### Finding the share of Si replaced by Ti at which SiO2 (P3_121) reaches a target density

The task is to bring the density of SiO2 (P3_121) to 2.32 g/cm³, within 0.02 g/cm³, by changing the share of Si replaced by Ti. Each run is a PBEsol calculation in Quantum ESPRESSO. We can only run the calculation at 0, 33.3, 66.7 and 100 %. No other settings are available.

Our first calculation is at 100 %. It yields 2.25 g/cm³. The first run used the setting at one end of the range, and its result was too low. Only settings on one side remain. The next run uses 33.3 % and gives 2.52 g/cm³. The target lies between the results at 33.3 % and 100 %. So we try 66.7 %, which lies between them. It gives 2.31 g/cm³. It is within the tolerance. So three runs were enough to reach the target. An interpolation between the runs puts exactly 2.32 g/cm³ at about 65.1 %.